Using PET-OMat-S in UPET, we will calculate the mean nearest-neighbour distance of 14 crystals of space group R3m one by one until we find one at 2.397 Å, allowing a deviation of 0.020 Å. As a starting point, the known mean atomic mass of every candidate is listed in the table below.

```
candidate      mean atomic mass (u)
AlGa4P3N2                     42.68
BeGeAsP                       46.88
Si7Ge3                        41.45
Y3Sc3AlN7                     37.62
Al2In3P5                      55.33
Co3NiRu                       67.31
Zn3Hg2S5                      75.76
BaSrHf2Pt4Bi4                183.18
B2SbP                         43.59
AlCu2Ag                       65.49
In7As3P4                      82.31
ZnCdSe2                       83.93
HfFe2MoSb2                   104.94
TiTaC2                        63.21
```

Here a trend helps: among crystals of space group R3m, a higher mean atomic mass mostly goes with a larger mean nearest-neighbour distance, according to earlier results. This guides which candidate to try next.

1. To start, we calculate In7As3P4 and obtain 2.602 Å.
2. The value lies above the target. A crystal with a lower mean atomic mass is therefore next: BeGeAsP, whose mean atomic mass is 46.88 u. It gives 2.257 Å.
3. A straight line through the last two results puts the target at a mean atomic mass of about 61.26 u. Among the crystals left, TiTaC2 comes nearest (63.21 u), and it gives 2.062 Å.
4. This time the rule of thumb did not hold: TiTaC2 took us further from the target. Clearly the mean atomic mass is not the only factor, so we go on. Because the result is too low, we choose Zn3Hg2S5, whose mean atomic mass of 75.76 u is higher. Its result is 2.414 Å.

This is the crystal we were looking for, so the search is finished.